Runs with MACE-MPA-0+D3(BJ) in MACE are used to find the biaxial strain in the (001) plane at which CoSbS (P2_13) has a mean nearest-neighbour distance of 2.368 Å, to within 0.002 Å. Calculations are available only at the following settings: -2.4, -1.6, -0.8 and 0 %.

A first calculation at -1.6 % gives 2.342 Å. As the result to date is too low, and because stretching a crystal usually moves its atoms apart, the search moves to 0 %. This gives 2.369 Å. That is close enough to 2.368 Å, and no further runs are made. In total two runs were needed. Interpolated between the runs, the setting for exactly 2.368 Å is about -0.059 %.